For ZnTe (wurtzite), the biaxial strain in the (0001) plane is sought at which the phonon-limited hole mobility at 300 K in the strained plane equals 132.16 cm²/(V s) to within 20.00 cm²/(V s). The runs are done with r2SCAN in VASP. Mobilities combine HSE06 bands (VASP) with GGA electron–phonon couplings (Quantum ESPRESSO). The available settings are limited to -1.2, 0, +1.2 and +2.4 %.

A first calculation at 0 % yields 179.90 cm²/(V s). With the result too high and only one run so far, a second is made at +2.4 %: 82.10 cm²/(V s). A straight line through the last two runs reaches the target at about +1.2 %. The nearest available setting, +1.2 %, gives 97.21 cm²/(V s). The search ends without a match. The target of 132.16 cm²/(V s) lies between the results for 0 % and +1.2 %, which are adjacent settings. Neither is within the tolerance. The nearer one is +1.2 %, with 97.21 cm²/(V s), and linear interpolation puts the target at about +0.7 %.